**In2BiSb (R3m): adjusting biaxial strain in the (0001) plane to reach a set strain normal to the plane**

We looked for the biaxial strain in the (0001) plane at which In2BiSb (R3m) has a strain normal to the plane of −1.11 %, to within 0.10 %, using PBE+D3(BJ) in CP2K 2026.2. Runs were only possible at -1.6, -0.8, +0.8 and +1.6 %.

At +0.8 %, the first calculation gave −0.56 %.

Because a crystal that is stretched in a plane usually gets thinner across it and the last result was too high, the next setting followed directly: +1.6 %. Its run gave −1.11 %. That result met the target of −1.11 %, and no further runs were made.